### The uniaxial strain along z at which InSb (zinc blende) attains a given pressure

The question is at which uniaxial strain along z the pressure of InSb (zinc blende) reaches 1.4 GPa, within 0.1 GPa. Calculations with PBEsol in the unnamed code answer it. Calculations are available only at -3, -1, -0.5, +0.5, +1, +1.5, +2, +2.5 and +3 %.

The search starts at −1 %, which gives 0.4 GPa. Since stretching a crystal lowers the pressure in it and the present value is too low, −3 % is the natural next setting. It yields 1.4 GPa. The search thus ends after two runs, the target of 1.4 GPa being met within the tolerance.